The aim is to identify which of 11 films with (110) faces has an electron affinity of 4.91 eV, to within 0.10 eV. The electron affinity is calculated with PBEsol in VASP, one candidate at a time. Values of the band gap, obtained in earlier calculations, are available for all candidates and are given below.

\begin{tabular}{lrrr}
\hline
candidate & crystal structure & film & band gap (eV) \\
\hline
ZnSnAs2(110) & I-42d & 4.1 Å & 0.9 \\
MgSnAs2(110) & I-42d & 4.3 Å & 1.3 \\
Al5As2P3(110) & – & 10 Å, As at the surface & 0.7 \\
SrF2(110) & fluorite & 14.3 Å & 5.6 \\
BAs(110) & – & 14 Å, As at the surface & 0.2 \\
KNaCl2(110) & – & 9 Å, Na at the surface & 4.1 \\
AlN(110) & zinc blende & 13.9 Å & 2.6 \\
GaAs(110) & zinc blende & 12.1 Å & 0.8 \\
ScCuSe2(110) & I-42d & 6.0 Å & 1.2 \\
GaCuS2(110) & I-42d & 3.8 Å & 2.2 \\
Pb2TeSe(110) & Pmc2\_1 & 6.3 Å & 1.0 \\
\hline
\end{tabular}

Earlier results for films with (110) faces show that those with a larger band gap mostly have a smaller electron affinity. This tendency guides the choice of candidates here.

1. The first candidate is Pb2TeSe(110), with an electron affinity of 3.54 eV.
2. Since the result falls short of the target, the next candidate is chosen with a smaller band gap. This is BAs(110), with a band gap of 0.2 eV, and its calculation yields 4.87 eV.

This crystal is therefore the one that was sought, and the search ends after two runs.